Which of 13 crystals that contain tungsten has an elastic constant C12 of 29.6 GPa, within 1.0 GPa? The elastic constant C12 is calculated with rVV10 in the unnamed plane-wave code, one candidate at a time. The formation energy of each candidate is known from earlier calculations:

| candidate | structure | formation energy (eV/atom) |
|---|---|---|
| W4TeS7 | P3m1 | −0.75 |
| W3MoSe2S6 | P3m1 | −0.81 |
| WMoS4 | P-6m2 | −0.93 |
| NbWSe4 | P-6m2 | −0.62 |
| WMoSe4 | P-6m2 | −0.53 |
| TaWSe4 | P-3m1 | −0.58 |
| W3MoTe8 | P-6m2 | −0.02 |
| WMo3Se8 | P-6m2 | −0.56 |
| W4Te3Se3S2 | P3m1 | −0.34 |
| W3MoSe8 | P-6m2 | −0.49 |
| WS2 | R3m | −0.90 |
| NbWMo2S8 | P-6m2 | −0.99 |
| TaWTe4 | P-3m1 | −0.10 |

The formation energy serves as a guide here, since earlier results for crystals that contain tungsten show that a higher formation energy mostly comes with a lower elastic constant C12.

The first candidate is TaWSe4, with an elastic constant C12 of 46.1 GPa.

Too high, so next comes a crystal with a higher formation energy: W3MoTe8, at −0.02 eV/atom. It gives 27.7 GPa.

The linear estimate is a formation energy of about −0.08 eV/atom. Of the remaining candidates, TaWTe4 comes closest with −0.10 eV/atom, and it gives 31.3 GPa.

The search stops here. To reach the target of 29.6 GPa, the crystal should have a formation energy between −0.10 eV/atom and −0.02 eV/atom. No untried candidate lies in this window. The nearest value came from TaWTe4: 31.3 GPa.